## Tuning the effective electron mass of LaTa2AlSe8 (C2) by biaxial strain in the (001) plane

The question considered here is the biaxial strain in the (001) plane at which LaTa2AlSe8 (C2) attains an effective electron mass of 1.160 mₑ, with a tolerance of 0.030 mₑ. Calculations with r2SCAN, carried out in VASP 6.6.1, are used to answer it. The geometries were not optimized with the present method. They had been relaxed with PBE in advance. Calculations are available only at 0, +1.5, +3 and +4.5 %.

A first calculation at 0 % yields 0.969 mₑ. A value that is too low at the very edge of the range leaves only one direction open. Accordingly, +1.5 % is tried next, with a result of 1.151 mₑ. This is within the tolerance of the target, and the search ends here.